**Search over the biaxial strain in the (100) plane for a target in-plane stress of ZrHf2TiSi4 (Pm)**

Calculations with PBEsol in VASP were used to establish the biaxial strain in the (100) plane at which ZrHf2TiSi4 (Pm) attained an in-plane stress of 2.1 GPa, with a tolerance of 0.5 GPa. The grid of settings comprised -1.5, -0.75, +0.75 and +1.5 % only.

The first run, at +1.5 %, gave 4.6 GPa. The result was too high. It is known that more stretching needs more tensile stress. The search therefore moved to -0.75 %, and this run gave -2.6 GPa. According to a linear estimate based on the last two runs, the target lay at about +0.72 %. The next run was therefore made at +0.75 %, giving 2.4 GPa. This agreed with the target of 2.1 GPa within the tolerance, and no more runs were needed after three runs.